The effective hole mass of GeSe (single layer) as a function of biaxial strain in its plane

Calculations with PBEsol, run in GPAW 26.7.0, were set up to find the biaxial strain in its plane at which the effective hole mass of GeSe (single layer) reached 0.21 mₑ, give or take 0.02 mₑ. Only a fixed set of settings was available for the simulations: 0, +0.8, +1.6 and +3.2 %.

The initial run was made at 0 % and gave 0.11 mₑ. The first run had used the setting at one end of the range, and its value came out too low. That left only settings on one side, so the next run used +1.6 %, which gave 0.16 mₑ.

The last two runs, joined by a straight line, pointed to roughly +3.20 %. At +3.2 %, the closest setting on offer, the result was 0.24 mₑ. No setting hit the mark. The neighbours +1.6 % and +3.2 % bracketed 0.21 mₑ, yet both missed by more than the tolerance allowed. Of the two, +3.2 % came closest, with 0.24 mₑ, and a straight line through both results crossed the target near +2.60 %.